For CaSnPbCl6 (P312), the biaxial strain in the (0001) plane was sought at which the minimum direct gap equalled 2.93 eV to within 0.01 eV. The minimum direct gap was calculated with PBEsol using GPAW 26.7.0. No settings other than -2.4, -1.2, 0, +1.2 and +2.4 % could be used for the runs.

Starting at +2.4 %, the calculation gave a value of 2.67 eV. Since the first run already lay at an end of the range and fell below the target, the remaining choices lay on a single side. The search moved to +1.2 %, where the result was 2.72 eV. A straight line through the last two results reached the target at about -3.8 %. The nearest available setting was -2.4 %, which gave 2.93 eV. The value was within the tolerance, so the search concluded after three runs.

The table below lists each of these runs in the order in which it was performed.

```
strain (%)  minimum direct gap (eV)
2.4                            2.67
1.2                            2.72
-2.4                           2.93
```